## Searching crystals that contain tungsten for a given density

To find a crystal with a density of 17.1 g/cm³, within 0.4 g/cm³, candidates from a set of 15 crystals that contain tungsten are calculated one by one. The calculations use PBEsol in Quantum ESPRESSO.

The table below lists the mean atomic mass of each candidate, which was known before the search began.

```
candidate        mean atomic mass (u)
TiNiCuW (F-43m)                  88.5
V2RuW (Heusler)                  96.7
WSi2C3 (I-4m2)                   46.0
TiWSn4 (Fdd2)                   117.8
Co5RuW2 (Amm2)                   95.4
WGe3Pb3O12 (R3)                  64.0
Ti2NbWO8 (Pm)                    41.7
NbW2Mo (P4mm)                   139.1
Nb2RuWO8 (Pmmm)                  49.9
K3W4O12 (Im-3m)                  55.0
IrRuW2O8 (Cmm2)                  65.7
TiWO4 (I-4m2)                    49.3
AlWMo (I4mm)                    102.3
AgW3 (Fm-3m)                    164.8
TaW2Mo (Cmm2)                   161.1
```

Earlier results for crystals that contain tungsten show that those with a higher mean atomic mass mostly have a higher density. This guides the choice of candidates. The search starts with Co5RuW2, whose density turns out to be 13.6 g/cm³. That is below the target. The next candidate therefore has a higher mean atomic mass: NbW2Mo, at 139.1 u, which gives 14.5 g/cm³. The last result is too low, so a crystal with a higher mean atomic mass is next: AgW3, whose mean atomic mass is 164.8 u. It gives 17.2 g/cm³. This crystal fits the search, and no further candidates are needed.